The task is to find the pressure at which RuSnAs2 (R3m) has a lattice parameter a of 4.0240 Å, within 0.0006 Å, using PBEsol calculations in GPAW. The search is confined to 0, 0.5, 1 and 2 GPa, as these are the only settings at which runs can be made.

A first calculation is made at 0 GPa. It returns 4.0274 Å.
The result so far is too high, and physics points the way: pressure usually shortens the lattice parameters. Moving accordingly to 1 GPa gives 4.0208 Å.
By a linear estimate from the last two runs, the target lies near 0.52 GPa. The run at 0.5 GPa, the nearest setting available, gives 4.0237 Å.
This lands close enough to the target of 4.0240 Å, and the search stops there.